### Searching crystals of three elements for a target maximum zone-centre phonon frequency without LO shift

This page records a search among 10 crystals of three elements for a maximum zone-centre phonon frequency without LO shift of 687 cm⁻¹ (tolerance 20 cm⁻¹). Calculations were done one by one with MACE-MPA-0 in MACE.

For each candidate, the mean nearest-neighbour distance from earlier calculations is as follows.

| candidate | mean nearest-neighbour distance (Å) |
|---|---|
| La3AlN (Pm-3m) | 2.74 |
| YTiSi (P4/nmm) | 2.77 |
| Al3NiAg (R3m) | 2.64 |
| LiAu7O4 (C2/m) | 2.01 |
| Lu2MgGa (Heusler) | 3.11 |
| Al6GaP7 (R3m) | 2.38 |
| Ta8C3N5 (Pmm2) | 2.17 |
| Fe2CoPt (P4mm) | 2.54 |
| Sr2CaTe3 (P-3m1) | 3.29 |
| CoNiPd2 (Cm) | 2.56 |

Earlier results for crystals of three elements show that those with a larger mean nearest-neighbour distance mostly have a lower maximum zone-centre phonon frequency without LO shift. I used this to guide the choice. First candidate: Lu2MgGa, with 199 cm⁻¹. That is too low, so next is a crystal with a smaller mean nearest-neighbour distance: Ta8C3N5, with 2.17 Å. It gives 690 cm⁻¹. Ta8C3N5, at 690 cm⁻¹, meets the target.